For Sr3LaTaAl3O12 (Amm2), we search for the strain along [100] under uniaxial stress that gives a transverse strain of -0.193 %, within 0.040 %. Each run uses PBEsol in VASP 6.6.1. The workflow accepts only -1.6, -0.8, +0.8 and +1.6 % as settings, so the answer has to come from this list.

We begin with -1.6 %, which gives 0.447 %. The current value is too high. Physics tells us that a crystal that is stretched in one direction usually shrinks across it. On that basis we pick +0.8 % next and get -0.214 %. This lies within the tolerance, so the search stops here after two runs.